We have 10 crystals of space group Fm-3m and want one with a maximum atomic spin moment of 3.83 μB, give or take 0.08 μB. Each candidate gets its own LAK calculation in VASP. All calculations start from crystal structures that PBEsol has already relaxed.

Each candidate's density of states near the Fermi level comes from earlier calculations and appears in the table below.

```
candidate  DOS within 0.2 eV of the Fermi level (states/eV per atom)
K2MnAuF6                                                       0.139
Ba2CoWO6                                                       0.486
Ba2FeWO6                                                       0.191
Ba2VSbO6                                                       0.531
K2MnCuF6                                                       0.208
La2AlRuO6                                                      0.309
K2MnAgF6                                                       0.198
La2FeSnS6                                                      0.368
K2LiMnF6                                                       0.440
Fe3Sn                                                          0.814
```

Earlier results for crystals of space group Fm-3m show that those with a higher density of states near the Fermi level mostly have a smaller maximum atomic spin moment. This trend guides the choice of candidates.

1. First up is K2MnAuF6, yielding 3.95 μB.
2. Since the value lies above the target, we choose Ba2FeWO6 for its higher density of states near the Fermi level, 0.191 states/eV per atom. Its result is 3.88 μB.

This crystal fits the target, and the search finishes after two runs.